Which of 15 films that contain calcium has an ionisation energy of 6.6 eV, within 0.2 eV? To find out, the ionisation energy is calculated with HSE06@PBE in GPAW, one candidate at a time. All values refer to crystal structures that were relaxed beforehand with PBEsol. What earlier calculations tell us about the band gap of the candidates is summarised in this table.

| candidate | crystal structure | film | band gap (eV) |
|---|---|---|---|
| CaC2(010) | C2/c | 4.1 Å | 4.8 |
| CaMgO2(10-10) | R-3m | 5.5 Å | 3.7 |
| Ca2BrN(11-20) | R-3m | 5.5 Å | 1.5 |
| CaHgF4(100) | Cmmm | 10.9 Å | 3.9 |
| CaZrS3(010) | Pnma | 5.5 Å | 2.9 |
| Ca2HN(10-10) | P-3m1 | 15.0 Å | 1.4 |
| CaO(001) | rock salt | 11.9 Å | 4.3 |
| CaBrCl(111) | – | 8 Å, Br at the surface | 6.2 |
| CaPbF4(010) | P2_1/m | 5.6 Å | 6.0 |
| CaMg2Sb2(0001) | – | 8 Å, Mg at the surface | 2.3 |
| CaMg2Bi2(11-20) | P-3m1 | 4.7 Å | 1.7 |
| CaPbTe2(11-20) | – | 9 Å, Te at the surface | 2.0 |
| BaCa2As2(100) | Cmc2_1 | 6.9 Å | 0.9 |
| Ca3Mo3S4O8(001) | – | 8 Å, S at the surface | 2.9 |
| BaCa2F6(10-10) | P-3m1 | 14.0 Å | 7.6 |

Earlier results for films that contain calcium offer a useful guide: among them, a larger band gap mostly goes with a higher ionisation energy. That pattern shapes the choice of which candidate to try.

For CaO(001), the first crystal tried, the result is 5.3 eV.

The value lies below the target. A larger band gap is needed, and CaPbF4(010), with 6.0 eV, gives 7.4 eV.

Drawing a straight line through the two latest results suggests a band gap of roughly 5.4 eV. The nearest remaining candidate is CaC2(010), at 4.8 eV, which yields 6.7 eV.

With that, the target of 6.6 eV is met within the tolerance, and the search has found its crystal after three runs.